For RbAuI3 (C2/m), the share of I replaced by Br is sought at which the lattice parameter c equals 8.010 Å to within 0.030 Å. The runs are done with PBEsol in GPAW. Runs are available only at 0, 66.7, 83.3 and 100 %.

At 100 %, the first result is 7.931 Å. An end-of-range setting was used first. Its value was too low, and only one direction was left open. The next run, at 83.3 %, gave 8.030 Å.

This is within the tolerance. The search ends after two runs. The runs, interpolated, put exactly 8.010 Å at about 86.7 %.